### Selection among crystals that contain lithium by band gap

This search looks for a crystal with a band gap of 2.3 eV, within 0.1 eV, among 10 crystals that contain lithium. Each candidate is calculated separately with r2SCAN+rVV10 as implemented in the unnamed plane-wave code.

The mean atomic mass of each candidate is already known and is listed below.

<table>
<tr><th>candidate</th><th>mean atomic mass (u)</th></tr>
<tr><td>CsLiCoF4 (P4/mmm)</td><td>39.3</td></tr>
<tr><td>Li2TaNbO6 (R-3)</td><td>38.4</td></tr>
<tr><td>Li2TmIn (Heusler)</td><td>74.4</td></tr>
<tr><td>LiAu8 (I4/mmm)</td><td>175.9</td></tr>
<tr><td>LiPt8 (I4/mmm)</td><td>174.2</td></tr>
<tr><td>LiInS2 (I-42d)</td><td>46.5</td></tr>
<tr><td>LiIr2Si (Heusler)</td><td>104.9</td></tr>
<tr><td>LiMoBiO6 (Imma)</td><td>45.3</td></tr>
<tr><td>KNaLi6Pb2O8 (P1)</td><td>35.9</td></tr>
<tr><td>NaLi2Sc3N3Cl3 (Cm)</td><td>26.7</td></tr>
</table>

Among crystals that contain lithium, a higher mean atomic mass has in earlier results mostly gone with a smaller band gap, and the choice is made accordingly.

The first candidate is LiIr2Si, with a calculated band gap of 0.0 eV. As the result lies below the target, NaLi2Sc3N3Cl3 is chosen next for its lower mean atomic mass of 26.7 u. It yields 3.9 eV. A linear estimate from the last two results puts the target near a mean atomic mass of 58.8 u. The nearest remaining candidate is LiInS2 (46.5 u), which yields 2.7 eV. Since the value exceeds the target, the search moves to a higher mean atomic mass and takes Li2TmIn (74.4 u). Its result is 0.0 eV. The search concludes with no crystal identified. By the guiding rule and the values obtained in four runs, the mean atomic mass of the wanted crystal should lie between 46.5 u and 74.4 u. Among the candidates not yet tried, none has a mean atomic mass in that range. Of the results, LiInS2 came closest, at 2.7 eV.